Search of crystals that contain molybdenum by volume per atom

Among 12 crystals that contain molybdenum, which one has a volume per atom of 9.938 Å³, within 0.300 Å³? Calculations with PET-MAD-S 1.6 in UPET check one candidate at a time. The candidates and their known mean atomic mass are listed here.

| candidate | mean atomic mass (u) |
|---|---|
| Zr3Mo3C2N4 (P-3m1) | 53.46 |
| Zr2W3MoN6 (Cm) | 76.16 |
| MoH2 (fluorite) | 32.66 |
| MoB2 (P6/mmm) | 39.19 |
| VMoC2 (P4/mmm) | 42.73 |
| AgIrRuMo (P3m1) | 124.28 |
| Mo2SbP (P-6m2) | 86.16 |
| TaWMo2As4 (Pmm2) | 107.05 |
| VMoGe4 (P2_1/m) | 72.90 |
| Cr4Mo4CN7 (P3m1) | 43.87 |
| TaMo2CN2 (P3m1) | 68.81 |
| WMoO6 (P2_1/m) | 46.97 |

The rule for crystals that contain molybdenum is simple. A higher mean atomic mass mostly comes with a larger volume per atom. So mean atomic mass guides the search.

Start with VMoGe4. The result is 15.320 Å³. The result is above the target. We pick a crystal with a lower mean atomic mass. This is MoH2, at 32.66 u. It gives 7.065 Å³. Draw a straight line through the last two results. It meets the target at a mean atomic mass of about 46.66 u. So we try WMoO6, whose mean atomic mass is 46.97 u. It gives 14.079 Å³. A linear estimate from the last two results gives a mean atomic mass of about 38.52 u. The closest remaining candidate is MoB2 (39.19 u). Its result is 8.757 Å³. Linear estimate for the mean atomic mass: about 40.92 u. Nearest remaining candidate: VMoC2, with 42.73 u. Result: 9.739 Å³. This crystal matches the target. The search ends.